## Matching a set volume per atom within a group of crystals of space group Cc

The search looks among 12 crystals of space group Cc for one with a volume per atom of 20.131 Å³, within 0.600 Å³. Each candidate is calculated in turn with PET-OMAD-S in UPET 0.3.1. The table lists the candidates with their known mean atomic mass.

<table>
<tr><th>candidate</th><th>mean atomic mass (u)</th></tr>
<tr><td>In4AsP3</td><td>78.39</td></tr>
<tr><td>GeSeS</td><td>61.22</td></tr>
<tr><td>Ga3AlN4</td><td>36.52</td></tr>
<tr><td>Zn2P3C2N</td><td>32.71</td></tr>
<tr><td>SiS2</td><td>30.74</td></tr>
<tr><td>AlGaInN3</td><td>42.26</td></tr>
<tr><td>AlGa2As3</td><td>65.20</td></tr>
<tr><td>GaAgTeSe</td><td>96.04</td></tr>
<tr><td>BaSbCl</td><td>98.18</td></tr>
<tr><td>SiO2</td><td>20.03</td></tr>
<tr><td>AlGa2P3</td><td>43.23</td></tr>
<tr><td>SiSe2</td><td>62.01</td></tr>
</table>

For crystals of space group Cc, earlier results link a higher mean atomic mass with a larger volume per atom in most cases. The choice of the next candidate followed this rule. First, SiSe2 is tried. It gives a volume per atom of 26.790 Å³. The result is above the target. So the next candidate has a lower mean atomic mass: Zn2P3C2N, at 32.71 u. It gives 19.981 Å³. This is the crystal that was looked for. No further crystals were checked.